Target: lattice parameter b of 3.2396 Å for YSc5N6 (C2/m), within 0.0100 Å. Setting to vary: share of Sc replaced by Al. Calculations with r2SCAN in VASP. The available settings are 0, 20, 60, 80 and 100 %. Nothing in between can be run.

First calculation at 100 % gives 2.9727 Å. The first run used the setting at one end of the range. Its value was too low. Only settings on one side are left, so 60 % is next. It gives 3.1277 Å.

By a straight line through the last two points, the target lies at about 31 %. The run at 20 %, the closest setting available, gives 3.1906 Å. Right direction, not far enough. Next: 0 %. It gives 3.2380 Å. The result is within the tolerance. The search is finished after four runs.